### Adjusting strain along [0001] under uniaxial stress to set the uniaxial stress of Ge3Sn (P6_3mc)

The aim was a uniaxial stress of −1.6 GPa for Ge3Sn (P6_3mc), with a tolerance of 0.3 GPa, reached by varying the strain along [0001] under uniaxial stress. All runs were done in GPAW 26.7.0 at the PBE level. Runs were available for -3, -1.5, +1.5 and +3 %, and only for these.

The search began at +3 %, which gave 3.0 GPa. The result up to this point was too high, and more stretching needs more tensile stress. The search accordingly moved to −1.5 %, where the value was −1.7 GPa. The search ended here, since the result was within the tolerance. Interpolation between the runs put exactly −1.6 GPa at about −1.40 %.